The question here is at which strain along [100] under uniaxial stress the mean nearest-neighbour distance of NbOsO4 (Cmmm) reaches 2.0077 Å, within 0.0005 Å. We answer it with r2SCAN calculations in the unnamed code. The list of possible settings is short: -1, 0, +1 and +2 %. Nothing outside that list can be run.

First we try +1 %. The result is 2.0108 Å. The result is too high. It helps to recall that stretching a crystal usually moves its atoms apart. Following that, we try −1 %, which gives 2.0040 Å.

The linear estimate from the last two runs is about +0.1 %. We take 0 %, the nearest setting we have, which gives 2.0074 Å. That is within the tolerance of the target, so the search ends here.